### Linear thermal expansion coefficient at 300 K as a selection criterion within crystals of space group Pm-3m

Among 13 crystals of space group Pm-3m, which has a linear thermal expansion coefficient at 300 K of 10.17 ×10⁻⁶/K, within 0.70 ×10⁻⁶/K? To find out, we calculated the linear thermal expansion coefficient at 300 K of one candidate at a time with PET-OMAD-S in UPET. Earlier calculations give the Debye temperature of every candidate. These values are collected in the table below.

```
candidate  elastic Debye temperature (K)
SrCa3Se4                           305.0
TiTa3C4                            548.6
ScIn3N4                            542.5
Li8TeS3                            430.9
Ba4TeSe3                           192.1
Zr3TaC4                            617.8
BaSr3Te4                           193.7
LuTi3H8                            415.8
NiIr3Si8                           319.8
BaSr3F8                            338.4
Zr3InN4                            562.1
NaAg3Cl4                           181.9
CdNi3C                             433.0
```

Among crystals of space group Pm-3m, a higher Debye temperature mostly goes with a smaller linear thermal expansion coefficient at 300 K, according to earlier results. This guides which candidate to try next. The first candidate is Li8TeS3, whose linear thermal expansion coefficient at 300 K comes out as 29.53 ×10⁻⁶/K. Too high a value calls for a higher Debye temperature. The next candidate is Zr3TaC4, at 617.8 K, and it gives 6.52 ×10⁻⁶/K. From the last two results, a straight line suggests a Debye temperature of about 588.2 K. The nearest candidate still available is Zr3InN4, with 562.1 K, and its result is 7.18 ×10⁻⁶/K. The value lies below the target. A crystal with a lower Debye temperature is therefore next: ScIn3N4, whose Debye temperature is 542.5 K. It gives 10.47 ×10⁻⁶/K. This crystal therefore meets the requirement, and no further candidates need to be calculated.